# Screening crystals of space group I4/mmm for a target density

Which of 15 crystals of space group I4/mmm has a density of 12.15 g/cm³, within 0.50 g/cm³? We calculate the density with HISS in the unnamed code, one candidate at a time. The mean atomic mass of each candidate is already known and is listed below.

\begin{tabular}{lr}
\hline
candidate & mean atomic mass (u) \\
\hline
ZrNb2CN2 & 52.84 \\
Nb2MoCN2 & 53.63 \\
Ti6Ta & 66.88 \\
Nb2VCN2 & 46.13 \\
Zr3C2N & 51.95 \\
Cu3Ag & 74.63 \\
Rh & 102.91 \\
Cd2SiO4 & 45.27 \\
MgZr3 & 74.49 \\
Ti3C2N & 30.27 \\
Pt2Rh & 164.36 \\
WSi2 & 80.00 \\
Hf3C2N & 95.58 \\
AgPt2 & 166.01 \\
Pt3Re & 192.86 \\
\hline
\end{tabular}

Earlier results for crystals of space group I4/mmm show that those with a higher mean atomic mass mostly have a higher density, and we use this to guide the choice.

1. MgZr3 is the first candidate. Its result is 5.45 g/cm³.
2. The value is too low. Pt2Rh, whose mean atomic mass is higher at 164.36 u, comes next and gives 18.79 g/cm³.
3. We next take Rh, whose mean atomic mass of 102.91 u is closest to the linear estimate of 119.63 u from the last two results. It gives 12.48 g/cm³.

This crystal therefore meets the target of 12.15 g/cm³, and the search is complete.